The task is to find, among 11 point defects in crystals that contain selenium, the one with a change in volume per atom of -0.90 % within 0.10 %. Calculations with MACE-MPA-0+D3(BJ) in MACE 0.3.16 treat the candidates one by one. The table below lists the distance to the site's neighbours for each candidate, taken from earlier calculations.

\begin{tabular}{lrrr}
\hline
candidate & crystal structure & defect & mean distance to neighbours (Å) \\
\hline
Al4CdP4Se & R3m & As-doped, cell of 40 atoms & 2.51 \\
W3MoSe6S2 & P3m1 & 5.56\% Sb & 2.75 \\
LiGa2CuSe4 & I-4 & Sn-doped, cell of 32 atoms & 2.61 \\
Ga3InSe4 & Cm & 8.33\% Si & 2.42 \\
Zn6TeSe3S2 & P3m1 & P-doped, cell of 36 atoms & 2.29 \\
Sn2SeS3 & P3m1 & 16.7\% Br, −1\% biaxial strain in the (0001) plane & 2.95 \\
LaCuBi2Se5 & P3m1 & Cl-doped, cell of 36 atoms & 2.85 \\
Mo4Se5S3 & P3m1 & Nb-doped, cell of 36 atoms & 2.52 \\
TiSn3Se4S4 & P3m1 & Sc-doped, cell of 48 atoms & 2.63 \\
TiSnSe4 & P3m1 & Ga-doped, cell of 24 atoms & 2.66 \\
HfSe2 & CdI2 type & Sn-doped, cell of 27 atoms & 2.72 \\
\hline
\end{tabular}

Earlier results for point defects in crystals that contain selenium show that those with a larger distance to the site's neighbours mostly have a larger change in volume per atom. This guides the choice of candidates.

The first result, for As-doped Al4CdP4Se, is -0.03 %. Since the value lies above the target, the search picks Ga3InSe4 with 8.33% Si, whose distance to the site's neighbours of 2.42 Å is smaller. It gives -0.97 %. This crystal is the one the search looks for, so the search stops here.